Sought here is the biaxial strain in the (0001) plane at which NaLiTaNbO6 (R3) attains a mean nearest-neighbour distance of 1.9692 Å, within 0.0005 Å, as calculated with PBEsol in Quantum ESPRESSO 7.5. Runs are restricted to -0.75, 0, +0.75 and +1.5 %, and no intermediate settings can be computed.

At +0.75 %, the first run gives 1.9767 Å. So far the value is too high. Since stretching a crystal usually moves its atoms apart, the next setting lies on the side that corrects this, and 0 % gives 1.9734 Å. According to a straight line through the last two runs, about -0.95 % should meet the target. The run at -0.75 %, the closest setting, gives 1.9695 Å. The target of 1.9692 Å is met within the tolerance, and no further runs are needed.

In the table that follows, each run is given in the order in which it was performed.

```
strain (%)  mean nearest-neighbour distance (Å)
0.75                                     1.9767
0                                        1.9734
-0.75                                    1.9695
```